One of 10 crystals of 5 elements is to be found whose density is 4.591 g/cm³, to within 0.100 g/cm³. PET-OMat-S calculations in UPET 0.3.1 treat one candidate at a time. For all candidates, the mean atomic mass is already available:

```
candidate,mean atomic mass (u)
Mg3MnZnCdO6 (Cm),33.47
Zn2AlGa2InO8 (Pm),38.57
Zr2PdPtSiGe (Pmm2),97.44
YSc2AlIn2N6 (Cm),43.29
Al3In3Sb4AsP (Cm),84.86
Al4NiCuRhRu (Pmm2),54.27
PtGe3Te2SeS (Pm),97.40
AlGa3InSb4As (Cm),91.29
BaYCuAgO5 (P4mm),53.07
Al2Ga3Sb2As2P (Cm),68.75
```

Guide: among crystals of 5 elements, earlier results link a higher mean atomic mass with a higher density in most cases. First candidate: Al2Ga3Sb2As2P, with 4.484 g/cm³. The value falls short of the target, so the choice moves to a higher mean atomic mass. Al3In3Sb4AsP (84.86 u) gives 4.658 g/cm³. This crystal meets the target 4.591 g/cm³, and the search ends.